Which strain along [0001] under uniaxial stress brings the volume per atom of Zn2TeSe (P3m1) to 25.903 Å³, give or take 0.020 Å³? Runs with Stillinger-Weber in LAMMPS settle it. The available runs cover 0, +1, +2 and +3 % and nothing in between.

Starting from 0 %, the calculation gives 25.640 Å³. The value so far is too low. Since stretching a crystal usually gives it more volume, the next setting to try is +1 %, which gives 25.768 Å³.

The last two results, joined by a straight line, suggest about +2.1 %. At +2 %, the nearest setting on offer, the value is 25.898 Å³. The run at +2 % gives 25.898 Å³, close enough to 25.903 Å³, and the search ends after three runs.